The pressure giving SrCaSn2O6 (P4/mmm) a volume per atom of 13.247 Å³ (within 0.040 Å³) is sought. Each run uses PBEsol in VASP 6.6.1. Runs are available only at 0, 4, 8 and 12 GPa.

First run at 4 GPa gives 12.911 Å³. Value so far is too low. Since pressure lowers the volume per atom, the next setting is 0 GPa, which gives 13.221 Å³. This is within the tolerance around the target of 13.247 Å³, so the search ends here after two runs.